At which biaxial strain in the (001) plane does the mean nearest-neighbour distance of Li2AlGaO4 (C2/m) come to 1.977 Å, within 0.001 Å? This is determined here with PBE calculations carried out in Quantum ESPRESSO. It should be kept in mind that the runs are restricted to the settings 0, +1, +2 and +3 %.

Starting at 0 %, the calculation returns 1.989 Å. With the first run at an extreme setting and its value too high, all remaining choices lay on one side. Of these, +1 % was taken next. Its result was 1.986 Å.

This moved towards the target without reaching it. Continuing in the same direction, a run at +3 % gives 1.977 Å. This result lies close enough to the target, so no further runs are needed.